We calculate the ionisation energy of 12 films with (11-20) faces with HSE06@PBE in GPAW 26.7.0, one candidate at a time, until one comes within 0.10 eV of 5.93 eV. Before these calculations, the crystal structures had been relaxed with r2SCAN. Each candidate's band gap is known from previous calculations and is listed below.

| candidate | crystal structure | film | band gap (eV) |
|---|---|---|---|
| Li2S(11-20) | P6_3/mmc | 7.8 Å | 4.25 |
| MgCdTe2(11-20) | R3m | 6.9 Å | 2.59 |
| Zn2CdSeS2(11-20) | P3m1 | 7.9 Å | 2.83 |
| CsSbF6(11-20) | R-3 | 3.8 Å | 8.09 |
| HfSiC2(11-20) | P3m1 | 8.4 Å | 1.98 |
| AlGaSbAs(11-20) | P3m1 | 6.3 Å | 1.02 |
| CsGeCl3(11-20) | R3m | 11.6 Å | 3.63 |
| CsClO3(11-20) | R3m | 9.5 Å | 6.60 |
| AlInAs2(11-20) | R3m | 8.4 Å | 1.86 |
| Li2HCl(11-20) | R-3m | 11.6 Å | 4.61 |
| Ba2PCl(11-20) | R-3m | 6.9 Å | 1.23 |
| Si5Sn(11-20) | P3m1 | 8.0 Å, H-capped | 1.79 |

Previous results for films with (11-20) faces show ionisation energy mostly increasing with band gap, so the candidates are chosen with that in mind. We start with Si5Sn(11-20), which gives 5.04 eV. Below target. Going to a larger band gap, we calculate Zn2CdSeS2(11-20) (2.83 eV) and get 6.53 eV. Going by a straight line through the last two points, the target should sit at a band gap of about 2.41 eV. The best match still available is MgCdTe2(11-20), with 2.59 eV. Its result is 5.92 eV. This crystal meets the target within the tolerance. The search took three runs in total.